Using GPAW and r2SCAN, we sought the thickness of a film with (001) faces at which the ionisation energy of BaO2 (I4/mmm) comes to 4.552 eV, with a tolerance of 0.010 eV. The calculations are limited to 3.4, 6.9, 10.3 and 13.7 Å.

The run at 13.7 Å comes first and gives 4.586 eV. With the first run at an extreme setting and its value too high, the search can only continue to one side. 6.9 Å gives 4.551 eV. The target, 4.552 eV, is met within tolerance, and the search ends.